The task is to find, among 13 crystals that contain phosphorus, a crystal whose shear modulus is 15 GPa to within 2 GPa. Candidates are computed one by one with PET-OMAD-S in UPET. The mean nearest-neighbour distance of each candidate is known from earlier calculations and is listed below.

```
candidate      structure  mean nearest-neighbour distance (Å)
GaIn4Sb4P           Imm2                                 2.66
InB3P4             P-43m                                 2.09
CdHgAs2P2             C2                                 2.41
Al3SbAs3P             Pm                                 2.46
Al3PN2             I-4m2                                 2.00
InB2SbP2            P3m1                                 2.15
In8Sb4As3P          P3m1                                 2.66
K4Mg4Sb3P           I4mm                                 3.00
Ba3Pd6Sb2AsP3         Cm                                 2.66
Ga5BP2N4            P3m1                                 1.92
Y4Sb3P             Pm-3m                                 3.00
AlIn2SbP2          I-4m2                                 2.52
Ga7Sb3As3P            P1                                 2.46
```

Among crystals that contain phosphorus, a larger mean nearest-neighbour distance has mostly gone together with a lower shear modulus in earlier results, and we use this to choose.

For the first candidate, Ga7Sb3As3P, the calculation gives 35 GPa. Too high. The next candidate, In8Sb4As3P, has a larger mean nearest-neighbour distance (2.66 Å) and gives 20 GPa. The result lies above the target. We therefore move to K4Mg4Sb3P, with a larger mean nearest-neighbour distance of 3.00 Å, and obtain 15 GPa. The search is therefore over: this crystal meets the requirement.